# Finding the biaxial strain in the (001) plane at which Mg2In2CdSiO8 (Cm) reaches a target in-plane stress

For Mg2In2CdSiO8 (Cm), we searched for the biaxial strain in the (001) plane yielding an in-plane stress of -1.633 GPa within 0.300 GPa, with each run calculated at the PET-OMAD-S level in UPET. Runs can be carried out only at -1.6, -0.8, +0.8 and +1.6 %, with no intermediate settings.

The first run, at +0.8 %, gives 1.682 GPa.

So far the value is too high. It is known that more stretching needs more tensile stress, and the search therefore continues with -0.8 %, for which we obtain -1.762 GPa. The result lies close enough to -1.633 GPa to fall within the tolerance, and no further runs are needed.